## Selecting a crystal with a prescribed change in volume per atom from point defects in crystals that contain oxygen

The task is to identify which of 9 point defects in crystals that contain oxygen reaches a change in volume per atom of 13.284 % within 0.400 %. Calculations with r2SCAN in VASP treat one candidate at a time. Earlier calculations give the distance to the site's neighbours of each candidate, listed in the following table.

```
candidate    crystal structure                      defect  mean distance to neighbours (Å)
YCuO2                     R-3m  Ti-doped, cell of 28 atoms                            2.101
YAl3O6                      R3                    16.7% Ge                            2.172
SrSiO3                     P-1   H-doped, cell of 30 atoms                            1.505
ZrO2                  P4_2/nmc                     12.5% P                            2.680
KLaO2                     R-3m                      25% Zr                            2.170
Na2TaZnO4                P-6m2                     6.25% N                            1.989
TaNb3Al4O16               Immm  Sc-doped, cell of 24 atoms                            2.096
AlCuO2                P6_3/mmc  Pt-doped, cell of 32 atoms                            1.998
ZnGeO3                     R3c                    12.5% Bi                            2.238
```

Among point defects in crystals that contain oxygen, a larger distance to the site's neighbours mostly goes with a larger change in volume per atom, according to earlier results. The search makes use of this.

For Na2TaZnO4 with 6.25% N, the first candidate, the calculation gives -1.690 %.

Because the result is too low, ZrO2 with 12.5% P is calculated next. Its distance to the site's neighbours of 2.680 Å is larger, and it yields 13.245 %.

With this result the search for a crystal matching 13.284 % is complete.